Among 9 crystals of space group P2/m that contain molybdenum, we look for a density of states near the Fermi level of 0.451 states/eV per atom within 0.005 states/eV per atom, computing each candidate with SCAN in VASP. The structures come from a prior relaxation with PBEsol.

We start from the mean atomic mass, which is known for all candidates:

| candidate | mean atomic mass (u) |
|---|---|
| TiMo5 | 88 |
| TaMo5 | 110 |
| TaMo3 | 117 |
| NbMo3 | 95 |
| WMo3 | 118 |
| NiMo3 | 87 |
| WMo5 | 111 |
| WMo7 | 107 |
| NbCrMo2N4 | 49 |

Among crystals of space group P2/m that contain molybdenum, a higher mean atomic mass has mostly gone together with a lower density of states near the Fermi level in earlier results, and the search makes use of this.

The search opens with TaMo3. Its density of states near the Fermi level is 0.408 states/eV per atom. Since the result is too low, we go to a lower mean atomic mass: TaMo5, at 110 u, gives 0.452 states/eV per atom. The result lies within the tolerance. We take this crystal as the answer and end the search.